We want a crystal with a band gap of 4.041 eV, within 0.100 eV, from a list of 11 crystals that contain nitrogen. Method: TPSS, program: VASP 6.6.1, one candidate per run. Before these calculations, all structures had been relaxed with PBE.

Known mean atomic mass values for the candidates:

| candidate | mean atomic mass (u) |
|---|---|
| TaMoN2 (P-6m2) | 76 |
| AlGaIn2N4 (Cm) | 48 |
| YGa4N5 (R-3m) | 44 |
| MgSiN2 (Pna2_1) | 20 |
| ScAlGa2N4 (Pm) | 33 |
| AlGa5N6 (Cm) | 38 |
| Al4AsN3 (Amm2) | 28 |
| Hf2TiN3 (I4/mmm) | 74 |
| Hf2GeN4 (Pm) | 69 |
| Al2In3Sb3N2 (Imm2) | 79 |
| Ti2WN3 (Immm) | 54 |

Earlier results for crystals that contain nitrogen show that those with a higher mean atomic mass mostly have a smaller band gap, which helps pick the next candidate.

First candidate: Hf2TiN3, with a band gap of 0.000 eV. That falls short. Trying a lower mean atomic mass with MgSiN2 (20 u) gives 3.995 eV. This is the crystal we were looking for, found after two runs.